Here the task was to find, among 14 crystals of space group C222, a crystal with a density of 7.23 g/cm³ (tolerance 0.20 g/cm³). We worked through them one by one with PBEsol calculations in GPAW 26.7.0. The table below gave the mean atomic mass of each candidate, known before the search started.

| candidate | mean atomic mass (u) |
|---|---|
| Al2InAs3 | 65.6 |
| Hf2CoPt3Si4 | 111.3 |
| Ti3MoSi8 | 38.7 |
| Ti3NbSi8 | 38.4 |
| SiGePb2 | 128.8 |
| GaIn2Bi3 | 154.4 |
| Ti3TaSi8 | 45.8 |
| ZrTi3O8 | 30.2 |
| Al8NiCuIr2 | 60.2 |
| ZrHf3O8 | 62.9 |
| ZrGe2SnO8 | 40.3 |
| Ti3VSi8 | 34.9 |
| HfTa2Si6 | 78.8 |
| Si11Sn | 35.6 |

Among crystals of space group C222, earlier results showed a higher mean atomic mass mostly going with a higher density, and that guided which candidate we picked.

We started with Ti3TaSi8, which gave 5.44 g/cm³.

Since the result was below the target, we moved to a higher mean atomic mass and took HfTa2Si6 (78.8 u), which gave 8.83 g/cm³.

From the last two results, a straight line gave about 63.2 u as the mean atomic mass to aim for. Among the remaining crystals ZrHf3O8 was closest, at 62.9 u, and it gave 7.45 g/cm³.

Joining the last two results with a straight line, we put the target at a mean atomic mass of roughly 60.4 u. We took Al8NiCuIr2, the closest one left at 60.2 u, and got 6.69 g/cm³.

So this is where the search ended. From the results so far and the rule we followed, the crystal we wanted should have had a mean atomic mass between 60.2 u and 62.9 u, but none of the untried candidates fell in that range. The closest we got was ZrHf3O8, at 7.45 g/cm³, and that was after four runs.